Setting the biaxial strain in the (001) plane to reach a target density in ZrNbW2N4 (Pmm2)

At which biaxial strain in the (001) plane does the density of ZrNbW2N4 (Pmm2) come to 11.760 g/cm³, within 0.010 g/cm³? We answered this with PET-OMat-S calculations in UPET 0.3.1. Only -1.5, -1, -0.5 and 0 % are available as settings for the runs.

A first calculation at 0 % yields 11.700 g/cm³.

It is known that stretching a crystal usually lowers its density. The result so far was too low, so the next setting was -1 %. This gave 11.829 g/cm³.

The linear estimate is -0.47 %. The nearest setting we can use is -0.5 %. It gives 11.765 g/cm³.

This meets the target within the tolerance. The search required three runs.